Goal: a density of 10.40 g/cm³ for TaNb2N3 (Amm2), within 0.01 g/cm³, by choosing the strain along [100] under uniaxial stress. Method: PET-MAD-S 1.6, run in UPET 0.3.1. Only the settings -1.5, -0.75, 0, +0.75 and +1.5 % are open to us.

First run: at -1.5 %, the result is 10.51 g/cm³. So far the value is too high. We know that stretching a crystal usually lowers its density. The search therefore moves to 0 %. The result is 10.40 g/cm³. That result is close enough to the target of 10.40 g/cm³. The search stops here.